The target is a density of 7.908 g/cm³ for Fe5Ni (Cmmm), with a tolerance of 0.010 g/cm³. Runs with PBE in VASP 6.6.1 are made at different values of the biaxial strain in the (001) plane until it is met. Runs can be carried out at -1.5, -0.75, 0, +0.75 and +1.5 %, and at no other setting.

A first run at 0 % gives 8.020 g/cm³. So far the value is too high. The relevant fact is that stretching a crystal usually lowers its density. Accordingly, +0.75 % is tried next. Its result is 7.949 g/cm³. A linear estimate based on the two most recent runs gives about +1.18 %. The nearest setting available is +1.5 %, and the result there is 7.882 g/cm³. The settings +0.75 % and +1.5 % are neighbours, and their results enclose the target of 7.908 g/cm³. Both fall outside the tolerance. Of the two, +1.5 % is closer, with 7.882 g/cm³. The target would be reached at about +1.21 % on a straight line between them.

The complete sequence of runs is given in the table that follows.

```json
[
  {"strain (%)": 0, "density (g/cm³)": 8.020},
  {"strain (%)": 0.75, "density (g/cm³)": 7.949},
  {"strain (%)": 1.5, "density (g/cm³)": 7.882}
]
```